Calculations with r2SCAN in VASP 6.6.1 are used to find the pressure that brings the mean nearest-neighbour distance of CoNi (P4/mmm) to 2.403 Å, within 0.003 Å. Calculations can be done at 0, 5, 10 and 15 GPa and at no other setting.

The search begins at 5 GPa, with a result of 2.412 Å. It is known that pressure usually brings the atoms closer together. With the current value too high, the search continues at 15 GPa, which yields 2.384 Å.

A straight line through the two latest results crosses the target near 8.2 GPa. The closest available setting is 10 GPa, and it yields 2.398 Å. The neighbouring settings 5 GPa and 10 GPa give results on either side of 2.403 Å, but neither lies within the tolerance. The closer of the two is 10 GPa, with 2.398 Å. A straight line between the two results reaches 2.403 Å at about 8.2 GPa.